The strain along the line at right angles to a shortest lattice vector under uniaxial stress at which BiSb3Te4Se2 (single layer) reaches a chosen band gap

The target is a band gap of 0.645 eV for BiSb3Te4Se2 (single layer), with a tolerance of 0.006 eV, and the setting to be varied is the strain along the line at right angles to a shortest lattice vector under uniaxial stress. The calculations are done with PBEsol in GPAW. It should be kept in mind that the runs are restricted to the settings -0.8, 0, +0.8 and +1.6 %.

Starting at 0 %, the calculation returns 0.627 eV. This is too low, and a single run does not show which way the setting should move, so a second run is made at +1.6 %. It gives 0.527 eV. The result moved away from the target rather than towards it. A run on the other side, at -0.8 %, gives 0.645 eV. This is within the tolerance, and the search ends here after three runs.